The aim is to find the strain along [001] under uniaxial stress that gives LuAuSn (half-Heusler) a uniaxial stress of -1.47 GPa, to within 0.10 GPa. We run calculations with PBE in SIESTA to find it. The runs are limited to -1.6, -0.8, +0.8 and +1.6 %.

We start at -0.8 %. The result is -0.70 GPa.

It is known that more stretching needs more tensile stress. The current value is too high, so the next setting was -1.6 %. This run gave -1.44 GPa.

That is close enough to the target of -1.47 GPa. The search stops here.